We have been determining, by calculation with PBE in GPAW, which pressure gives GeSnO3 (Amm2) a lattice parameter c of 5.852 Å to within 0.009 Å. The set of settings we were able to run comprises 0, 2.5, 5 and 7.5 GPa and nothing else.

A first run at 0 GPa yielded 5.915 Å.

The value obtained so far was too high, and since pressure usually shortens the lattice parameters, the search moved to 2.5 GPa, which gave 5.852 Å.

That is close enough to the target of 5.852 Å, and no further runs were needed.